This search looks for the biaxial strain in the (0001) plane at which the volume per atom of SiC (P3m1) comes to 10.89 Å³, within 0.04 Å³. Each run uses r2SCAN in VASP. Only the values -1.5, 0, +1.5 and +3 % can be sampled in the calculations.

The starting point is +1.5 %. It gives 10.61 Å³. The value so far is too low. We know that stretching a crystal usually gives it more volume. The next run therefore used +3 %. It gave 10.90 Å³. This result lies close enough to the target of 10.89 Å³. The search stops after two runs.